**Setting the pressure for a target minimum direct gap in Na2TaNbO6 (Pmm2)**

Calculations with r2SCAN in VASP 6.6.1 are used to find the pressure at which the minimum direct gap of Na2TaNbO6 (Pmm2) comes to 2.68 eV, within 0.01 eV. The available runs cover 0, 3, 6, 9 and 12 GPa and nothing in between.

A first run at 0 GPa returns 2.62 eV. The search began at one boundary of the settings, where the value proved too low. Moving to the only side left, it tries 3 GPa and finds 2.63 eV. The result is closer, but not yet at the target, so we continue to 6 GPa and get 2.65 eV. The direction was right, but the step was too short. A run at 9 GPa, further along, yields 2.68 eV. This lies close enough to the target to end the search.